# Screening crystals that contain palladium by longitudinal speed of sound

Goal: among 11 crystals that contain palladium, find one whose longitudinal speed of sound is 3.75 km/s within 0.05 km/s. Method: r2SCAN calculations in VASP, one candidate after another. From earlier calculations, the volume per atom of every candidate is already known:

| candidate | structure | volume per atom (Å³) |
|---|---|---|
| InPd | CsCl type | 17.531 |
| PdPt3 | Cu3Au type | 15.199 |
| Cu3Pd | Cu3Au type | 12.442 |
| Pd3Ru | Cu3Au type | 14.563 |
| PdSe2 | Pa-3 | 20.222 |
| CoPdO2 | R-3m | 10.267 |
| Mg2Pd | antifluorite | 20.464 |
| PdSi | CsCl type | 14.003 |
| LuPd3 | Cu3Au type | 16.698 |
| YPd3 | Cu3Au type | 17.218 |
| PdPt3Te8 | R-3 | 24.526 |

To decide which candidate to try, we use what is known about crystals that contain palladium. Earlier results show that those with a larger volume per atom mostly have a lower longitudinal speed of sound.

1. Starting with YPd3, we obtain 4.71 km/s.
2. The value exceeds the target, so a crystal with a larger volume per atom comes next. For Mg2Pd, with 20.464 Å³, the result is 4.63 km/s.
3. The result is above the target. The next choice is a crystal with a larger volume per atom: PdPt3Te8, at 24.526 Å³. It gives 3.73 km/s.

This matches the target of 3.75 km/s within the tolerance, so this crystal is the one we are looking for.